**Which biaxial strain in the (001) plane brings the volume per atom of Na3LiNb4O12 (C2) to a set value**

Using PET-MAD-S 1.6 in UPET 0.3.1, we calculate the volume per atom of Na3LiNb4O12 (C2) at several values of the biaxial strain in the (001) plane until it reaches 13.039 Å³, within 0.030 Å³. Calculations are available only at -1.5, -0.75, 0, +0.75 and +1.5 %, so the answer has to be chosen from among these settings.

At 0 %, the first run gives a value of 13.386 Å³.

As the value we have is too high, we use the fact that stretching a crystal usually gives it more volume to decide where to go next. This points to -0.75 %, for which the calculation gives 13.217 Å³.

On a straight line through the last two points, the target lies at about -1.54 %. The closest setting we can use is -1.5 %, and there the result is 13.051 Å³.

This is within the tolerance, so the search ends here after three runs.